### A crystal with a set density among crystals of two elements

Candidates: 14 crystals of two elements. Wanted: a density of 5.776 g/cm³, tolerance 0.200 g/cm³. The density is computed candidate by candidate with SevenNet-l3i5 in SevenNet 0.13.0. Known mean atomic mass of each candidate:

```
candidate  structure  mean atomic mass (u)
NiSi2       fluorite                 38.29
NiGe            Pnma                 65.66
Pt2Ru3        I4/mmm                138.67
BeTe        wurtzite                 68.31
NiSi            Pnma                 43.39
La2O3          P-4m2                 65.16
CoGe2           Cmce                 68.06
Ti3Al5          Pmmm                 34.81
Ge7Sn3          Imm2                 86.45
GaAs       NiAs type                 72.32
TiRh          P4/nmm                 75.39
NbMo3           P2/m                 95.19
CoSi           P2_13                 43.51
Au2O3           Fdd2                 88.39
```

Among crystals of two elements, a higher mean atomic mass mostly goes with a higher density. This is known from earlier results. The search uses it to pick candidates.

Candidate 1 is CoGe2. The calculated density is 7.691 g/cm³. The result is above the target. CoSi has a lower mean atomic mass (43.51 u) and is tried next. It gives 6.643 g/cm³. The value is too high, so the search moves to a lower mean atomic mass. Ti3Al5 has 34.81 u, and its result is 3.606 g/cm³. By a straight line through the last two points, the target lies at a mean atomic mass of about 41.03 u. The next pick is NiSi (43.39 u), which gives 5.910 g/cm³. This is the crystal the search was for. The search ends.